Finding the pressure that gives ZrTi3O8 (C2/m) a chosen lattice parameter a

Our target is a lattice parameter a of 9.1643 Å for ZrTi3O8 (C2/m), with a tolerance of 0.0100 Å. The setting we vary is the pressure, and each run uses PET-OMAD-S in UPET 0.3.1. In this workflow the setting can take the values 0, 3, 6 and 12 GPa and nothing in between.

We start at 0 GPa and obtain 9.2605 Å. The next run uses 6 GPa. It was chosen because the value so far is too high and because pressure usually shortens the lattice parameters. The result is 9.1311 Å. The target lies between the results at 0 GPa and 6 GPa, so the next run is at 3 GPa, between the two. It gives 9.1987 Å. At this point the search has run out of settings to try. The results for 3 GPa and 6 GPa, which sit next to each other, lie on either side of 9.1643 Å, but both fall outside the tolerance. We report 6 GPa as the closest, with 9.1311 Å, and note that linear interpolation would place the target near 4.5 GPa.